### Determination of the biaxial strain in the (001) plane that gives LaSb (rock salt) a specified mean nearest-neighbour distance

The task is to determine the biaxial strain in the (001) plane at which the mean nearest-neighbour distance of LaSb (rock salt) reaches 3.2711 Å, within 0.0006 Å. This is addressed by calculations with PET-OMat-S in UPET 0.3.1. Calculations are available only at the following settings: 0, +0.5, +1 and +1.5 %.

A first calculation at +1.5 % yields 3.2631 Å. The first run, at the extreme setting, fell short of the target. The search is thus confined to one side, and the next run, at +0.5 %, gives 3.2707 Å. The result is close enough to the target, and the search stops after two runs.